At which biaxial strain in the (0001) plane does the volume per atom of InAlN2 (P3m1) reach 12.900 Å³, within 0.010 Å³? I answer this with PBEsol calculations in VASP. The available settings are -0.5, 0, +0.5 and +1 %, and I have no runs between them.

Starting at +0.5 %, I get 12.994 Å³. So far the result is too high, and stretching a crystal usually gives it more volume. I therefore tried -0.5 % next and got 12.812 Å³. The last two runs, joined by a straight line, point to about -0.02 %. I take 0 % as the nearest setting and obtain 12.903 Å³. That is close enough to the target of 12.900 Å³, and the search ends here.